A sequence of runs with PET-OMat-S in UPET 0.3.1 is carried out to identify the pressure at which the maximum zone-centre phonon frequency without LO shift of NaNO3 (R-3c) equals 1401.52 cm⁻¹ within 3.00 cm⁻¹. The settings considered here are restricted to 0, 2, 4, 6 and 8 GPa.

At 0 GPa, a value of 1371.93 cm⁻¹ is obtained. The first calculation used the setting at one end of the range and gave a value below the target. The search was accordingly restricted to the remaining side, where 2 GPa yielded 1389.02 cm⁻¹.

A linear estimate from the last two runs places the target near 3.5 GPa. The closest setting available is 4 GPa, and it yields 1403.28 cm⁻¹. The target is thus reached within the tolerance, and the search was completed after three runs.

In the table below, the runs are reproduced in the order in which they were made.

| pressure (GPa) | max. phonon at Γ, no LO shift (cm⁻¹) |
|---|---|
| 0 | 1371.93 |
| 2 | 1389.02 |
| 4 | 1403.28 |